Calculations with PBE, run in the unnamed plane-wave code, were set up to find the pressure at which the volume per atom of Rh (fcc) reached 13.54 Å³, give or take 0.03 Å³. Only a fixed set of settings was available for the simulations: -2, -1, 0, 0.3, 0.7, 1.5, 3, 5, 7.5 and 10 GPa.

A first calculation at -1 GPa yielded 14.10 Å³.

The value so far was too high. Since pressure lowers the volume per atom, the next run used 0 GPa, which gave 14.07 Å³.

The result moved toward the target without reaching it, so the search continued to 0.3 GPa, which gave 14.03 Å³.

A linear estimate from the last two runs put the target near 3.97 GPa, so the run was made at 3 GPa, the closest setting available. It gave 13.89 Å³.

A straight line through the last two runs reached the target at about 9.75 GPa. The nearest available setting was 10 GPa, which gave 13.56 Å³.

That settled it. The result lay within the tolerance, and five runs had been enough.